Which pressure gives Nb2AlC (P6_3/mmc) a mean nearest-neighbour distance of 2.333 Å within 0.001 Å? Calculations with PET-OMAD-S in UPET answer this. The accessible settings are limited to 0, 2, 4 and 6 GPa.

The first run, at 6 GPa, gives 2.318 Å. Because pressure usually brings the atoms closer together, a value that is too low points to 4 GPa as the next setting. That run gives 2.326 Å. A straight line through the last two runs reaches the target at about 2.2 GPa. The nearest available setting is 2 GPa, which gives 2.333 Å. The tolerance is met, and the search concludes.